This search varies the strain along [100] under uniaxial stress for Si3Ge2Sn (Imm2). The target is a mean nearest-neighbour distance of 2.433 Å, give or take 0.001 Å. The calculations use PET-MAD-S 1.6 in UPET 0.3.1. We can run at -2.4, -1.6, -0.8 and 0 %. No other settings are possible.

First run: at -0.8 %, the value is 2.429 Å. The value so far is too low. We know that stretching a crystal usually moves its atoms apart. This points to 0 % as the next setting. It gives 2.433 Å. This result meets the target. The search stops after two runs.